Ni3PdPt4Si8 (Pm): finding the biaxial strain in the (001) plane that gives a chosen density

Which biaxial strain in the (001) plane brings the density of Ni3PdPt4Si8 (Pm) to 9.608 g/cm³, within 0.010 g/cm³? Calculations with MACE-MPA-0, carried out in MACE, settle this. The settings open to calculation are -2.4, -1.6, -0.8 and 0 %.

The search starts at −0.8 %, where the value is 9.570 g/cm³. At this stage the value is too low. Because stretching a crystal usually lowers its density, the search moves to −1.6 %. The result is 9.642 g/cm³. The search therefore finds no suitable setting. The target of 9.608 g/cm³ lies between the results of the adjacent settings −1.6 % and −0.8 %. Both lie outside the tolerance. The closer one is −1.6 %, which yields 9.642 g/cm³. Interpolating linearly between the two gives about −1.22 %.